We look for the biaxial strain in the (001) plane that gives MgAl3B8 (Pmmm) a density of 2.952 g/cm³, within 0.010 g/cm³. Each run is a PBEsol calculation in the unnamed plane-wave code. Runs were possible at a fixed set of settings only. These were 0, +1.2, +2.4 and +3.6 %.

A first calculation at 0 % gives 3.088 g/cm³. The current value is too high. Here the physics helps, since stretching a crystal usually lowers its density. The next setting is therefore +2.4 %. It gives 2.953 g/cm³. That is within the tolerance, and the search ends.